Our task is to find the pressure that brings the mean nearest-neighbour distance of WSi2 (I4/mmm) to 2.5792 Å, within 0.0007 Å. Each trial is a calculation with PBEsol, run in Quantum ESPRESSO 7.5. The available settings are limited to 0, 2, 4 and 6 GPa. Other settings cannot be computed.

We start at 0 GPa. The result is 2.5939 Å.

Here the result is too high. Since pressure usually brings the atoms closer together, we can tell where to look rather than guess. The next run uses 4 GPa, and it yields 2.5838 Å.

Following the straight line through the last two runs leads to about 5.8 GPa. So the next run is at 6 GPa, which yields 2.5790 Å.

This is within the tolerance of the target, so the search ends after three runs.

All runs mentioned above are shown in the table below. Their order follows the order of the work.

| pressure (GPa) | mean nearest-neighbour distance (Å) |
|---|---|
| 0 | 2.5939 |
| 4 | 2.5838 |
| 6 | 2.5790 |